### Tuning the pressure of HfN (rock salt) by isotropic strain

Calculations with r2SCAN, run in the unnamed plane-wave code, were set up to find the isotropic strain at which the pressure of HfN (rock salt) reached -21 GPa, give or take 1 GPa. Only a fixed set of settings was available for the simulations: +0.5, +1, +1.5, +2, +2.5 and +3 %.

At +1 %, the starting point, the result was -8 GPa. With the current value too high, the search drew on a basic fact: compressing the lattice raises the pressure. Following it, the next run was made at +2.5 % and gave -18 GPa. According to a linear estimate from the last two points, the target lay at about +2.95 %. The run at +3 %, the nearest setting, gave -21 GPa. This result fell within the tolerance, so no further runs were needed. In all, the search took three runs.